Controlling the density of In5Sb2As2P (Cm) through the biaxial strain in the (010) plane

A search was made for the biaxial strain in the (010) plane at which the density of In5Sb2As2P (Cm) equals 5.74 g/cm³ to within 0.02 g/cm³, using PBEsol as implemented in VASP. Calculations are available only at -3.6, -2.4, -1.2 and 0 %, so the search is confined to these settings.

The search begins at 0 %, where the value is 5.52 g/cm³. It is known that stretching a crystal usually lowers its density. As the result so far was too low, the search continued with −2.4 %, yielding 5.69 g/cm³. According to a linear estimate from the last two runs, the target lies near −3.1 %. At −3.6 %, the nearest setting available, the calculation yields 5.77 g/cm³. No available setting meets the target of 5.74 g/cm³ within the tolerance. It falls between the results of the adjacent settings −3.6 % and −2.4 %, of which −3.6 % comes closest with 5.77 g/cm³. Linear interpolation between them places the target at roughly −3.2 %.